Target for In2AsN (P3m1): a volume per atom of 22.254 Å³, within 0.040 Å³. I vary the biaxial strain in the (0001) plane and calculate each setting with PBE in VASP. I can only run the calculations at -1.5, -0.75, 0, +0.75 and +1.5 %.

Starting point: +1.5 %, giving 22.667 Å³.

The last result is too high, and stretching a crystal usually gives it more volume. I therefore chose +0.75 % as the next setting. Result: 22.452 Å³.

Drawing a straight line through the last two results, I expect the target near +0.06 %. I run the closest setting, 0 %, and get 22.237 Å³.

The result matches the target of 22.254 Å³ closely enough, so I end the search.